## Looking through crystals of space group C2 for a crystal with a given transverse speed of sound

The task is to find, among 12 crystals of space group C2, a crystal with a transverse speed of sound of 2.664 km/s, within 0.050 km/s. Each candidate is calculated in turn with EAM in LAMMPS. Here is the mean nearest-neighbour distance of each candidate, as found in earlier calculations.

| candidate | mean nearest-neighbour distance (Å) |
|---|---|
| CoNiCu | 2.503 |
| Pd5Pt3Mo4 | 2.772 |
| CoCu | 2.511 |
| Ag3Au2Pt | 2.817 |
| Pd7PtMo4 | 2.770 |
| Co3NiCu4 | 2.504 |
| Co4Ag | 2.507 |
| W3Mo5 | 2.732 |
| CoNi3Pd2 | 2.585 |
| AgAu2Pt3 | 2.787 |
| FeNi2Pd2Pt | 2.611 |
| Pd3Pt5Mo4 | 2.759 |

Earlier results give us a hint for crystals of space group C2. Those whose mean nearest-neighbour distance is larger mostly have a transverse speed of sound that is lower, so we pick candidates with that in mind. Our first calculation is for Pd5Pt3Mo4, and it gives a transverse speed of sound of 1.499 km/s. That is too low, so the next candidate should have a smaller mean nearest-neighbour distance: Co4Ag, with 2.507 Å. It gives 2.255 km/s. Since the result is below the target, we pick a crystal with a smaller mean nearest-neighbour distance, namely CoNiCu (2.503 Å). It gives 2.828 km/s. With the result above the target, the next choice is Co3NiCu4, which has a larger mean nearest-neighbour distance of 2.504 Å. Its result is 2.697 km/s. That meets the target of 2.664 km/s, and this crystal is the one we were after.